**Which strain along [100] under uniaxial stress gives Fe4Te3Se (P4mm) the wanted volume per atom**

At which strain along [100] under uniaxial stress does the volume per atom of Fe4Te3Se (P4mm) reach 19.414 Å³, within 0.008 Å³? We answer this with PBE+D3(BJ) calculations in VASP. The choice of settings is limited to -4.5, -3, -1.5 and 0 %.

The first run, at 0 %, gives 19.576 Å³. So far the result is too high. We know that stretching a crystal usually gives it more volume. This points to -1.5 % as the next setting, which gives 19.518 Å³. A straight line through the last two points hits the target at about -4.2 %. At -4.5 %, the closest available, we obtain 19.417 Å³. This meets the target of 19.414 Å³ within the tolerance, and the search stops.

The following table summarizes every run in the order in which it was performed.

| strain (%) | volume per atom (Å³) |
|---|---|
| 0 | 19.576 |
| -1.5 | 19.518 |
| -4.5 | 19.417 |